### Finding the biaxial strain in the (010) plane that gives TaMo3Se8 (Imm2) a chosen density

The aim is to find the biaxial strain in the (010) plane at which the density of TaMo3Se8 (Imm2) reaches 7.54 g/cm³, within 0.01 g/cm³. Calculations with PBE+D3(BJ) in VASP 6.6.1 are used to answer this. At settings other than -1, -0.5, 0, +0.5 and +1 %, no runs could be done.

A first run at 0 % results in 7.60 g/cm³. Up to this point the value was too high. It is known that stretching a crystal usually lowers its density, so the search moved to +1 % and obtained 7.48 g/cm³. A linear estimate from the last two runs puts the target at about +0.50 %, so the next run is at +0.5 %, the nearest setting available. It gives 7.54 g/cm³. This meets the target within the tolerance, which ended the search.

The table below lists all runs described above, in the order in which they were made.

<table>
<tr><th>strain (%)</th><th>density (g/cm³)</th></tr>
<tr><td>0</td><td>7.60</td></tr>
<tr><td>1</td><td>7.48</td></tr>
<tr><td>0.5</td><td>7.54</td></tr>
</table>